This section searches for the biaxial strain in the (001) plane that gives SiGeSn2 (P-4m2) a volume per atom of 27.9 Å³, within 0.1 Å³, using PBE+D3(BJ) in CP2K. Calculations are available only at the following settings: -1, -0.5, 0, +0.5 and +1 %.

We start at 0 % and obtain 28.2 Å³.

The next run uses −1 %. It was chosen because the value so far is too high and because stretching a crystal usually gives it more volume. The result is 27.9 Å³.

That is close enough to 27.9 Å³ to fall within the tolerance, and the search stops after two runs.